Calculations with MACE-MPA-0, performed in MACE, are used to determine the strain along [010] under uniaxial stress at which CaLa2TiO6 (P2_1/c) attains a uniaxial stress of 1.2 GPa, to within 0.2 GPa. The set of settings at which calculations were possible is limited to -1.5, -0.75, +0.75 and +1.5 %.

At -0.75 %, the initial run yields -1.1 GPa. At this stage the result is too low. It is known that more stretching needs more tensile stress, and the search therefore moves to +0.75 %. This setting gives 1.1 GPa. This value meets the target of 1.2 GPa within the tolerance, so no further runs are required.